## Finding the strain along [001] under uniaxial stress at which AlInSbAs (Pmm2) reaches a target minimum direct gap

At which strain along [001] under uniaxial stress does the minimum direct gap of AlInSbAs (Pmm2) come to 0.57 eV, within 0.01 eV? This was determined from HSE06 calculations in PySCF 2.15.1. Prior to these calculations, all structures were relaxed with PBEsol. Only the settings 0, +1.2, +2.4 and +3.6 % are accessible in the present set of runs.

We started at +2.4 %, which gives 0.64 eV. The value exceeds the target, and with a single run the direction is unknown. At 0 %, a second calculation gives 0.76 eV. The linear estimate from the last two runs is about +3.8 %. Choosing the nearest setting, +3.6 %, gives 0.57 eV. This lies within the tolerance, and the search for 0.57 eV ended after three runs.